I want the thickness of a film with (110) faces at which ZnTe (zinc blende) has a minimum direct gap of 1.820 eV, to within 0.010 eV. The runs are PBEsol calculations in GPAW 26.7.0 with local orbitals. Structure relaxation was done earlier, with PBE. The settings available to me are 6.6, 8.7, 10.9 and 13.1 Å, and no others.

Run 1, at 10.9 Å, gives 1.616 eV. The value is below the target, but one point is not enough to know which way to go. At 8.7 Å I get 1.769 eV. The step went the right way but fell short. At 6.6 Å, further on, I get 1.817 eV. The result matches the target of 1.820 eV closely enough, so I end the search.